For WMoS4 (single layer), which biaxial strain in its plane gives a band gap of 2.059 eV within 0.020 eV? Calculations with HSE06 in VASP answer this. Geometry relaxation was done with a different method, PBE, before these calculations. The run grid is fixed at -1, -0.5, 0, +0.5 and +1 %. Points between these settings cannot be run.

Start at −1 %. Result: 2.356 eV. The first run used a setting at the end of the range. Its result was too high. Only settings on one side remain. The next run uses −0.5 %. It gives 2.301 eV. The step was too small. Going further, to 0 %, gives 2.239 eV. A straight line through the last two runs reaches the target at about +1.45 %. The nearest available setting is +1 %. It gives 2.054 eV. This falls within the tolerance, and the search is done.